Find one of 11 films that contain tin whose ionisation energy is 4.320 eV, within 0.030 eV. You compute the candidates one after another using HSE06 in VASP. All calculations use geometries relaxed beforehand with r2SCAN. The table below lists the band gap of each candidate, taken from earlier calculations.

| candidate | crystal structure | film | band gap (eV) |
|---|---|---|---|
| SnSiO4(110) | C222_1 | 15.4 Å | 4.409 |
| Sn3TeSeS(11-20) | P3m1 | 8.5 Å | 1.260 |
| SiSn(010) | Imm2 | 11.1 Å, H-capped | 1.366 |
| SnPb2Se3(11-20) | P-3m1 | 4.3 Å | 1.871 |
| SnPbTeS(100) | Pmmn | 8.7 Å | 0.978 |
| SnSe(001) | rock salt | 9.0 Å | 0.638 |
| ThPdSn(110) | half-Heusler | 9.5 Å | 0.447 |
| SnTe(110) | rock salt | 4.5 Å | 1.359 |
| KSn2AsBr2(11-20) | P-6m2 | 8.3 Å | 1.047 |
| SnPbTeSe(100) | P4/nmm | 4.4 Å | 1.615 |
| Sn2Te5(010) | C2/m | 6.4 Å | 0.273 |

We pick candidates with a simple rule that holds for films that contain tin: a larger band gap usually comes with a higher ionisation energy.

You start with Sn3TeSeS(11-20), which gives 4.809 eV. That is too high, so the next candidate has a smaller band gap: KSn2AsBr2(11-20), with 1.047 eV. It gives 4.419 eV. To bring the value down, you take SnPbTeS(100), with a smaller band gap (0.978 eV), and obtain 4.475 eV. SnPbTeS(100) goes against the rule of thumb and takes the value further from the target. Clearly the band gap alone does not decide, and you carry on. Since the value exceeds the target, SnSe(001) comes next, with a smaller band gap of 0.638 eV. It gives 4.301 eV. That matches the target of 4.320 eV, and the search ends after four runs.